**Finding the biaxial strain in the (001) plane that gives Si3Sn (P-4m2) a target bulk modulus**

We ask at which biaxial strain in the (001) plane the bulk modulus of Si3Sn (P-4m2) reaches 72.85 GPa, within 0.40 GPa. We answer this with PBEsol calculations in Quantum ESPRESSO. Calculations are available only at -0.75, 0, +0.75 and +1.5 %.

At −0.75 %, the first calculation yields 78.75 GPa. At the edge of the available range, the first setting gives a value above the target. The search is thus restricted to one side. Setting 0 % is tried next and yields 75.83 GPa. Fitting a straight line to the last two points gives roughly +0.77 %. The nearest setting we can use is +0.75 %. It returns 73.02 GPa. The target, 72.85 GPa, is thus met within the tolerance. In total the search took three runs.